## Which biaxial strain in the (001) plane gives HfO2 (P2_1/c) the wanted minimum direct gap

The goal is to find the biaxial strain in the (001) plane at which the minimum direct gap of HfO2 (P2_1/c) comes to 4.721 eV, give or take 0.008 eV. The tool for this is r2SCAN, run in GPAW. The calculations could be run only at -2.25, -1.5, -0.75 and 0 %.

The search begins at 0 %, which gives 4.670 eV.

The first run sat at one end of the range of settings, and its result came out too low. That leaves settings on one side only. The next run, at -0.75 %, gives 4.702 eV.

A linear estimate from the last two runs puts the target near -1.20 %. We run at -1.5 %, the nearest setting. The result is 4.743 eV.

No setting hits the target. The results for -1.5 % and -0.75 %, two neighbouring settings, bracket 4.721 eV. Both miss by more than the tolerance. The nearest is -0.75 %, which gives 4.702 eV. Drawing a straight line between the two results puts the target at roughly -1.10 %.